We look for the crystal among 10 crystals of space group P-6m2 whose minimum optical phonon frequency is 29 cm⁻¹, within 4 cm⁻¹, and calculate the minimum optical phonon frequency of one candidate at a time with PET-OMat-S in UPET. For each candidate, earlier calculations already provide the bulk modulus. The following table summarises these values.

```
candidate,bulk modulus (GPa)
In2NiSnO6,150.46
Fe7Ru,112.71
Ta2CrCN2,277.22
CsBa2PCl2,22.79
Ti4ZnSiC2,135.52
RbTl6Au4,33.67
TaV5N6,344.71
TiMn6Al3As3,130.58
TiNb3N4,297.63
LiLaAg,36.57
```

For crystals of space group P-6m2, earlier results link a higher bulk modulus to a higher minimum optical phonon frequency in most cases, and the search relies on this link. The search starts with TiNb3N4, whose minimum optical phonon frequency comes out at 126 cm⁻¹. Since the value is too high, the search moves to CsBa2PCl2, whose bulk modulus is lower at 22.79 GPa. Its result is 28 cm⁻¹. With this result, the search has found the crystal it looks for.